Which of 14 crystals that contain ruthenium comes to a degree of spin polarisation near the Fermi level of 42 %, within 3 %? Calculations with r2SCAN+rVV10 in VASP 6.6.1, made one candidate at a time, answer this. Before these calculations, I relaxed the crystal structures with PBEsol. The candidates and their known mean atomic masses are as follows.

```
candidate  structure  mean atomic mass (u)
Ni2CuRu          R3m                    71
La2AlRuO6     P4/mmm                    50
AlCoRu          Cmcm                    62
Sr2NbRuO6       C2/m                    47
FeRu           Fd-3m                    78
CoCuPtRu        P4mm                   105
GdRu2Ge2      I4/mmm                   101
Sr2ZrRuO6     P4/mmm                    46
CoRu            P3m1                    80
Sr2TaRuO6       C2/m                    55
Ba2NbRuO6     P4/mmm                    56
Co2Cu2Ru      I4/mmm                    69
TiRuCN        P4/mmm                    44
Ca2TiRuO6     P4/mmm                    33
```

For crystals that contain ruthenium, earlier results indicate that the degree of spin polarisation near the Fermi level is mostly lower where the mean atomic mass is higher. I chose the candidates accordingly. I began with Sr2NbRuO6, which gave 100 %. With the result too high, a higher mean atomic mass was called for, and CoRu (80 u) came next, giving 22 %. I estimated the required mean atomic mass at about 72 u with a straight line through the last two points. Ni2CuRu, at 71 u, was the closest match left and gave 21 %. With Ni2CuRu, the value moved away from the target instead of toward it, so the mean atomic mass cannot be the only factor. To bring the value up, I chose Ba2NbRuO6, whose mean atomic mass is lower at 56 u. Its result was 72 %. A straight line through the last two results put the target at a mean atomic mass of about 65 u. Of the remaining candidates, AlCoRu came nearest (62 u) and gave 43 %. This crystal is the one that was sought, and the search ended after five runs.